Which of 12 crystals that contain selenium has a density of 3.014 g/cm³, within 0.100 g/cm³? The density is calculated for one candidate at a time, with PBEsol+D3 in SIESTA 5.4.2. The following table lists the candidates with their mean atomic mass, known beforehand.

```
candidate   structure  mean atomic mass (u)
RbMg2AsSe       I-4m2                  57.6
Mg5Te4Se          I-4                  71.1
Cu2HgSiSe4      I-42m                  84.0
Cd2HgTe2Se      I-4m2                 126.6
CaSe        rock salt                  59.5
Sb4Te3Se3        C2/m                 110.7
SrSe        rock salt                  83.3
In3Se2S            Cm                  89.1
MgZnSe2           R3m                  61.9
Sb4Se5S            Cm                  91.4
MgZn3Se2S2       P3m1                  55.3
CdHg2Se3           Cm                 125.1
```

Earlier results for crystals that contain selenium show a trend. Those with a higher mean atomic mass mostly have a higher density. We use this to guide the choice.

Sb4Te3Se3 is the first candidate. It gives 6.336 g/cm³.

Too high. A crystal with a lower mean atomic mass is next. RbMg2AsSe has 57.6 u and gives 3.026 g/cm³.

This crystal is the one we looked for. The search ends here.